Reaching a target density of states near the Fermi level in TaNbCo4 (R-3m) by adjusting the biaxial strain in the (0001) plane

At what biaxial strain in the (0001) plane does the density of states near the Fermi level of TaNbCo4 (R-3m) come to 1.552 states/eV per atom, within 0.005 states/eV per atom? Calculations with PBEsol in VASP 6.6.1 answer this. The available settings are limited to 0, +1.5, +3 and +4.5 %.

At +1.5 %, the first calculation yields 1.497 states/eV per atom. The result falls short of the target, but one point alone gives no direction. A second run at 0 % yields 1.460 states/eV per atom. We went in the wrong direction, so we turn around and calculate at +4.5 %. The result is 1.555 states/eV per atom. The result is close enough to the target, so we are done after three runs.